The aim was to find, among 16 crystals that contain silicon, one whose density is 11.0 g/cm³ to within 0.3 g/cm³. I used PBE in GPAW and calculated one candidate at a time. I already had the mean atomic mass for each candidate, as given below.

| candidate | structure | mean atomic mass (u) |
|---|---|---|
| LaAlAu3Si | P2/m | 131 |
| LaNi2Si2 | I4/mmm | 62 |
| NaSi | CsCl type | 26 |
| Mg3In3SiGe | P1 | 65 |
| Al8Si2GeC3 | Cm | 27 |
| Ti6TaNbSi8 | Fmmm | 49 |
| TiTa3Si4 | Pm-3m | 88 |
| Si3Ge5 | P-43m | 56 |
| MnSi | P2_13 | 42 |
| Si4SnC5 | I-4m2 | 29 |
| Zr4Si3Ge | P2/m | 65 |
| ZrW3Si7Ge | I4mm | 76 |
| Fe3Ni3Si2 | Pmmm | 50 |
| NiPd5Si2Ge | Amm2 | 80 |
| NbCrSiC | P4/mmm | 46 |
| NiPt3Si3Ge | Pm | 100 |

Among crystals that contain silicon, earlier results show that those with a higher mean atomic mass mostly have a higher density. I used this to guide the choice.

A first run for NbCrSiC gives 5.9 g/cm³.

Too low, so I looked for a higher mean atomic mass and took NiPt3Si3Ge (100 u). The result is 11.1 g/cm³.

This crystal meets the target of 11.0 g/cm³, and I ended the search here.